### Determination of the pressure giving a set lattice parameter a for Cs2O (R-3m)

For Cs2O (R-3m), which pressure gives a lattice parameter a of 4.091 Å within 0.010 Å? Calculations with r2SCAN in GPAW 26.7.0 decide. Restriction: the setting is limited to 0, 2, 4 and 6 GPa.

The first run is at 0 GPa and gives 4.202 Å. Result so far: too high. Known relation: pressure usually shortens the lattice parameters. Next setting accordingly: 4 GPa. Value: 3.997 Å. Estimate (straight line, last two runs): 2.2 GPa. Available setting closest to it: 2 GPa, with 4.089 Å. The result lies within the tolerance around the target 4.091 Å. The search stops after three runs.